This page tracks a search for the biaxial strain in the (001) plane that brings the density of V2O5 (P2_1/m) to 3.866 g/cm³ within 0.007 g/cm³, with each run done in the unnamed plane-wave code at the r2SCAN+D3(BJ) level. Runs are only possible at the following settings: -2.4, -1.2, 0, +1.2 and +2.4 %.

At 0 %, the first calculation yields 3.847 g/cm³. Our current value is too low. Physics points the way here: stretching a crystal usually lowers its density. Following that, we moved to −1.2 % and obtained 3.880 g/cm³. We have to stop here without a match. The settings −1.2 % and 0 % sit next to each other, and their results bracket the target of 3.866 g/cm³, but both miss it by more than the tolerance allows. The better one is −1.2 %, at 3.880 g/cm³, and a straight line between them crosses the target near −0.7 %.